Sought among 12 crystals with the zinc-blende structure: an elastic constant C44 of 81 GPa, within 2 GPa. Candidates are calculated one at a time with PET-OMat-S+D3(BJ) in UPET.

Below are the mean nearest-neighbour distances of all candidates, as calculated earlier.

```
candidate  mean nearest-neighbour distance (Å)
ZnSe                                    2.4513
CdSe                                    2.6515
InSb                                    2.8380
HgS                                     2.5636
MgS                                     2.4357
AlSb                                    2.6648
ZrC                                     2.1882
InP                                     2.5513
MgO                                     1.9811
GaSb                                    2.6543
SnC                                     2.1837
GaP                                     2.3577
```

For crystals with the zinc-blende structure, earlier results link a larger mean nearest-neighbour distance mostly to a lower elastic constant C44. The choice of candidates follows this. First candidate: InP, 41 GPa. Below the target, so a smaller mean nearest-neighbour distance is tried next. ZrC, at 2.1882 Å, gives 56 GPa. Since the target is undershot, the next candidate is MgO, whose mean nearest-neighbour distance is smaller at 1.9811 Å, and it returns 81 GPa. This crystal is the one looked for, and the search ends here.